# A search for bulk modulus among crystals of space group P2/m

Here we search 10 crystals of space group P2/m for a bulk modulus of 155.8 GPa, to within 8.0 GPa. Each candidate is calculated in turn with PBE, using the unnamed plane-wave code.

Here is the mean nearest-neighbour distance for each candidate, taken from earlier calculations.

```
candidate   mean nearest-neighbour distance (Å)
ZrW3O8                                     1.99
Si3SnO8                                    1.83
TiTaAl8                                    2.79
Al2CuAg                                    2.70
TaVW2                                      2.71
TaW3O8                                     1.99
Cd4Te2SeS                                  2.89
Mg3CuO4                                    2.11
NaLiSn4As4                                 2.77
NbMo5                                      2.73
```

For crystals of space group P2/m, earlier data suggest the mean nearest-neighbour distance and the bulk modulus mostly move in opposite directions: a larger mean nearest-neighbour distance usually means a lower bulk modulus. This steers the search.

1. For the first candidate, NaLiSn4As4, the calculated bulk modulus is 33.1 GPa.
2. That is too low, so a crystal with a smaller mean nearest-neighbour distance is next: Mg3CuO4, whose mean nearest-neighbour distance is 2.11 Å. It gives 153.7 GPa.

That matches 155.8 GPa closely enough, so this crystal is the one.